Transverse strain of MgCuAg (Imma) as a function of strain along [010] under uniaxial stress

At which strain along [010] under uniaxial stress does the transverse strain of MgCuAg (Imma) reach 0.72 %, within 0.07 %? PET-OMAD-S calculations in UPET are used to find out. Only -2, -1, +1 and +2 % can be used as settings for the runs.

We start at +2 % and obtain -0.65 %.
Because a crystal that is stretched in one direction usually shrinks across it, a value that is too low points to -1 % as the next setting. That run gives 0.33 %.
A straight line through the two latest results crosses the target at roughly -2.2 %. With -2 % as the nearest available setting, the run gives 0.68 %.
That matches the target of 0.72 % within the tolerance, and the search stops here.